This section describes a search: at which thickness of a film with (100) faces does the band gap of KCdSb (P4/nmm) come to 0.786 eV, within 0.020 eV? The calculations were done with r2SCAN, using GPAW 26.7.0. For this question the available settings are 4.8, 9.6, 14.4 and 19.2 Å. Intermediate values cannot be run.

The search begins at 14.4 Å, with a result of 0.673 eV. The result lies below the target, but a single run says nothing about the direction. A second run at 4.8 Å gives 0.905 eV. Since the results at 4.8 Å and 14.4 Å bracket the target, the next run is at 9.6 Å, between the two. This gives 0.793 eV. Since this is within the tolerance, we stop here.